## The biaxial strain in the (110) plane at which ZrSnPb2O6 (P4mm) reaches the wanted mean nearest-neighbour distance

The question was at which biaxial strain in the (110) plane the mean nearest-neighbour distance of ZrSnPb2O6 (P4mm) reaches 2.1411 Å, to within 0.0005 Å. I've tried to answer it with PBEsol calculations in VASP. The calculations can only be run at -1, -0.5, 0, +0.5 and +1 %.

The first run, at -0.5 %, gave 2.1390 Å. Because stretching a crystal usually moves its atoms apart, a value that is too low tells you which side of the range to search. I therefore went to +0.5 % and got 2.1436 Å. Fitting a straight line to the last two runs points to about -0.04 %. The run at 0 %, as close to that as the settings allow, gave 2.1414 Å. That falls within the tolerance, so no further runs were needed.

All the runs are set out below in chronological order.

<table>
<tr><th>strain (%)</th><th>mean nearest-neighbour distance (Å)</th></tr>
<tr><td>-0.5</td><td>2.1390</td></tr>
<tr><td>0.5</td><td>2.1436</td></tr>
<tr><td>0</td><td>2.1414</td></tr>
</table>